We calculate the shear modulus of InAs (rock salt) with MACE-MPA-0 in MACE 0.3.16 at several values of the share of In replaced by Ga, and stop when it reaches 33.5 GPa within 0.6 GPa. We restrict the search to 0, 25, 50, 75 and 100 %, since the setup allows runs at these settings only.

The first result is 32.3 GPa, at 75 %. Since the value is too low and one point gives no direction, we make a second run at 25 %. It yields 28.2 GPa. The last two runs define a straight line that meets the target at roughly 90 %. We take 100 %, the nearest available setting, and obtain 35.4 GPa. No setting meets the tolerance. The neighbouring settings 75 % and 100 % bracket 33.5 GPa, and 75 % comes closest with 32.3 GPa. Interpolating linearly between them puts the target at about 85 %.